## Searching crystals that contain niobium for a wanted formation energy

Among 14 crystals that contain niobium, we are looking for one whose formation energy is -3.13 eV/atom, to within 0.10 eV/atom. Each candidate is calculated in turn with r2SCAN in VASP. Earlier calculations give us a starting point: the mean nearest-neighbour distance of each candidate, shown in the table below.

| candidate | structure | mean nearest-neighbour distance (Å) |
|---|---|---|
| BaNbO3 | cubic perovskite | 2.24 |
| TiNbAl12W2 | Pmmm | 2.68 |
| HfTiNb2O8 | Pm | 1.99 |
| ZrNb3Mo2C3 | P3m1 | 2.18 |
| ZrNbSi4 | C2/m | 2.53 |
| Hf2TaNbSi4 | Pmmm | 2.63 |
| TaNb5As6 | P-6m2 | 2.63 |
| NbSnPb2O6 | P4mm | 2.09 |
| TiNb4Ru5 | P4/mmm | 2.71 |
| TaNb2VO8 | Cmm2 | 2.00 |
| Ti2NbVSi4 | Pmmm | 2.55 |
| Nb2CoNi2Si4 | P3m1 | 2.35 |
| TiNbC2 | Fd-3m | 2.20 |
| TaNbAg2O6 | R32 | 2.08 |

We can use what earlier results tell us about crystals that contain niobium. In these, the ones with a larger mean nearest-neighbour distance mostly also have a higher formation energy, and this steers the search.

The search opens with TiNb4Ru5, whose calculated formation energy is -0.36 eV/atom.

The value lies above the target, so we turn to NbSnPb2O6, whose mean nearest-neighbour distance of 2.09 Å is smaller. It comes out at -1.90 eV/atom.

That is too high, so next we take a crystal with a smaller mean nearest-neighbour distance: HfTiNb2O8, whose mean nearest-neighbour distance is 1.99 Å. It gives -3.19 eV/atom.

With that, this crystal meets the target of -3.13 eV/atom, and no further candidates need checking.